Using Quantum ESPRESSO 7.5 with PBEsol, we search for the biaxial strain in the (100) plane that brings the mean nearest-neighbour distance of LiZr2S4 (C2/m) to 2.5325 Å within 0.0010 Å. The accessible settings are restricted to -3.6, -2.4, -1.2 and 0 %.

Starting at 0 % gives 2.5502 Å. The result so far is too high. Given that stretching a crystal usually moves its atoms apart, −1.2 % is run next and yields 2.5409 Å. Linear estimation puts the target at about −2.3 %. The nearest setting available is −2.4 %, giving 2.5320 Å. This is within tolerance, and the search ends.